This section looks for a Fermi velocity of 2.85 ×10⁵ m/s, within 0.20 ×10⁵ m/s, among 11 crystals of three elements. We compute the Fermi velocity of each candidate separately, with PBEsol in VASP.

The mean nearest-neighbour distance of each candidate is known from earlier calculations. The values are listed below.

```
candidate  structure  mean nearest-neighbour distance (Å)
ZnIrAs2          R3m                               2.3721
VGeN2           R-3m                               2.1101
ZrVSi2        P4/mmm                               2.5474
InCu2Ag         P3m1                               2.5902
TaWN2           Imm2                               2.1882
In2SbP        P4/mmm                               2.8814
TlAuO2          R-3m                               2.3721
TaAlIr2       P4/mmm                               2.6374
WSiGe           I4mm                               2.6286
Fe2NF           R-3m                               1.9017
AgAuPd2         Pmm2                               2.7860
```

Earlier results for crystals of three elements show that those with a larger mean nearest-neighbour distance mostly have a higher Fermi velocity. This guides the choice of candidate.

The first candidate is TaWN2. Its Fermi velocity comes out at 5.61 ×10⁵ m/s. Since the result is too high, Fe2NF comes next. Its mean nearest-neighbour distance of 1.9017 Å is smaller. The calculation gives 2.25 ×10⁵ m/s. This lies below the target. We therefore try VGeN2, whose mean nearest-neighbour distance is larger, at 2.1101 Å. Its result is 2.80 ×10⁵ m/s. This is the crystal that was sought.